### Screening crystals that contain copper by band gap

The aim is a crystal with a band gap of 0.37 eV, within 0.06 eV, chosen from 8 crystals that contain copper. Candidates are calculated one by one with WC in Elk. These values rest on structures that had already been relaxed, using HSE06 rather than the present method. For every candidate the mean atomic mass is known in advance, as the following table shows.

```
candidate	structure	mean atomic mass (u)
AlCuS2	I-42d	38.7
CdCu2SiTe4	Ama2	97.2
CuScO2	R-3m	35.1
CuInS2	I-42d	60.6
Al2CuAuS4	I-4	55.3
GaInCu2S4	I-4	55.0
CdCu2SiTe4	I-42m	97.2
GaCuS2	I-42d	49.3
```

Among crystals that contain copper, a higher mean atomic mass has mostly gone with a smaller band gap in earlier results, so I let that steer the search. The first candidate is GaCuS2. It gives 0.73 eV. Since the value lies above the target, I choose a crystal with a higher mean atomic mass. This is CuInS2 (60.6 u), which gives 0.00 eV. Drawing a straight line through the two latest points, I expect the target at a mean atomic mass of about 54.9 u. I take GaInCu2S4, at 55.0 u, the nearest one left, and obtain 0.35 eV. This is near enough to 0.37 eV, and I take this crystal as the one sought.